Finding the pressure that gives AlB7N8 (Fmm2) a chosen band gap

What pressure gives AlB7N8 (Fmm2) a band gap of 3.569 eV, within 0.006 eV? PBE+D3(BJ) calculations in VASP provide the answer. The choice is limited to 0, 0.5, 1 and 2 GPa, since runs are possible only there.

At 0 GPa, the first run gives 3.614 eV. At the first setting, which lies at one end of those available, the value is too high. It follows that the next candidate is 1 GPa. This run gives 3.550 eV. By a straight line through the last two points the target lies at about 0.70 GPa. The run at 0.5 GPa, nearest to it, gives 3.582 eV. No setting meets the target of 3.569 eV. It lies between the results for 0.5 GPa and 1 GPa, and the closer of these is 0.5 GPa with 3.582 eV. Linear interpolation places the target near 0.70 GPa.